**A screen of crystals that contain cadmium for a chosen mean nearest-neighbour distance**

Which of 10 crystals that contain cadmium has a mean nearest-neighbour distance of 2.901 Å, within 0.040 Å? To answer this, we run MACE-MPA-0 calculations in MACE, one candidate at a time. Before the search, we collect the known mean atomic mass of every candidate in a table.

```
candidate          mean atomic mass (u)
Cd4Bi2O (I4/mmm)                    126
La2Cd3Pt3 (Amm2)                    150
Mg2Zn5CdO8 (P1)                      38
CdHgAsI (R3m)                       129
HfIn2CdO6 (P-6m2)                    62
MgCd2SnO4 (Pmm2)                     54
CdGeO3 (R-3)                         47
Zn3CdO4 (P-4m2)                      47
Zn7CdO8 (P3m1)                       44
CsNaCd8As6 (Pmmm)                    94
```

Earlier results for crystals that contain cadmium show that those with a higher mean atomic mass mostly have a larger mean nearest-neighbour distance. I use this to guide the choice. We begin the search with Cd4Bi2O. Its mean nearest-neighbour distance comes out as 2.564 Å. Because the result is too low, we move to a higher mean atomic mass and choose La2Cd3Pt3 (150 u). Its result is 2.924 Å. That is close enough to 2.901 Å, and the search ends with this crystal.